Screening crystals that contain arsenic for a given mean nearest-neighbour distance

A mean nearest-neighbour distance of 2.4711 Å, within 0.0200 Å, is the target. The 13 candidates are crystals that contain arsenic, and each is calculated individually with PET-OMat-S in UPET 0.3.1. For all candidates, the mean atomic mass is known in advance. It is listed in the following table.

\begin{tabular}{lrr}
\hline
candidate & structure & mean atomic mass (u) \\
\hline
NaSc3HgSbAs3 & R3m & 78.33 \\
Al3Sb3As5P & P3m1 & 70.98 \\
BaPd2As2 & C2/m & 100.00 \\
Fe2SbAs & Amm2 & 77.09 \\
Al3CuAs2Te2 & P-4m2 & 68.69 \\
Ta2V2Si4As3P & I4mm & 69.32 \\
Ga2In2SbAs2P & Pmm2 & 83.96 \\
Al2Ga2SbAs2P & C2 & 62.00 \\
Ga2BiAs & P-4m2 & 105.84 \\
Mg4As2S & P4/mmm & 39.87 \\
In2CdSnAs4 & I-42m & 95.06 \\
B3SbAs2 & P3m1 & 50.67 \\
TiNbAsC & R3m & 56.93 \\
\hline
\end{tabular}

Among crystals that contain arsenic, a higher mean atomic mass mostly goes with a larger mean nearest-neighbour distance, as earlier results show. The search uses this to choose the next candidate.

In2CdSnAs4 is calculated first. The result is 2.6708 Å.

Since the result lies above the target, a crystal with a lower mean atomic mass is taken next: Ta2V2Si4As3P, at 69.32 u, which gives 2.5554 Å.

A straight line through the last two results puts the target at a mean atomic mass of about 50.52 u. Of the crystals left, B3SbAs2 comes nearest (50.67 u) and gives 2.1088 Å.

A straight line through the last two points indicates a mean atomic mass of about 65.80 u, and Al3CuAs2Te2, whose mean atomic mass of 68.69 u is the nearest among the rest, returns 2.5254 Å.

Line through the last two results: mean atomic mass ≈ 66.34 u. Nearest candidate left is Al2Ga2SbAs2P at 62.00 u. It gives 2.4652 Å.

The result meets the target of 2.4711 Å within the tolerance. This crystal is the one sought, and the search ends after five runs.